Question: at which pressure does the mean nearest-neighbour distance of LaYIn2O6 (P3m1) reach 2.2495 Å, within 0.0020 Å? We answer it with calculations using r2SCAN in VASP. The available settings are 0, 3, 6 and 9 GPa. There are no runs at any other setting.

The first calculation, at 0 GPa, yields 2.2678 Å. Current value: too high. The physics says that pressure usually brings the atoms closer together, so the next setting is 6 GPa, and it yields 2.2454 Å. The target lies between the results at 0 GPa and 6 GPa, so next is 3 GPa, between the two. It gives 2.2560 Å. So the target of 2.2495 Å is bracketed by the neighbours 3 GPa and 6 GPa, yet both fall outside the tolerance. That ends the search with no setting found. 6 GPa is closest, giving 2.2454 Å. On a straight line between the two, the target would sit at about 4.8 GPa.